**A target elastic constant C11 among crystals of three elements**

Which of 10 crystals of three elements has an elastic constant C11 of 490 GPa, within 20 GPa? The elastic constant C11 is calculated for one candidate at a time with PET-OMat-S in UPET. Earlier calculations give the volume per atom of every candidate. These values are collected in the following table.

```json
[
  {"candidate": "CoCu2Ru", "structure": "P3m1", "volume per atom (Å³)": 12.300},
  {"candidate": "BaSrMg4", "structure": "P6_3mc", "volume per atom (Å³)": 32.411},
  {"candidate": "In2SbAs", "structure": "P3m1", "volume per atom (Å³)": 33.132},
  {"candidate": "ScCuSe2", "structure": "I-42d", "volume per atom (Å³)": 24.648},
  {"candidate": "LaCeH6", "structure": "R-3m", "volume per atom (Å³)": 10.502},
  {"candidate": "In2CuAu", "structure": "P-3m1", "volume per atom (Å³)": 21.299},
  {"candidate": "CdCo2Ge", "structure": "Heusler", "volume per atom (Å³)": 13.596},
  {"candidate": "Hf2TaC3", "structure": "P-3m1", "volume per atom (Å³)": 12.040},
  {"candidate": "NbCrC2", "structure": "P-6m2", "volume per atom (Å³)": 9.986},
  {"candidate": "TiSi4C5", "structure": "R3m", "volume per atom (Å³)": 11.049}
]
```

Among crystals of three elements, a larger volume per atom has in earlier results mostly gone together with a lower elastic constant C11. The search draws on this tendency.

We begin with In2SbAs, which gives 70 GPa. Since the value is too low, the next candidate should have a smaller volume per atom. For CoCu2Ru (12.300 Å³), the result is 296 GPa. The result falls short of the target. We therefore turn to NbCrC2, whose volume per atom of 9.986 Å³ is smaller. Its value is 499 GPa. This meets the target of 490 GPa within the tolerance. The crystal sought has been found after three runs.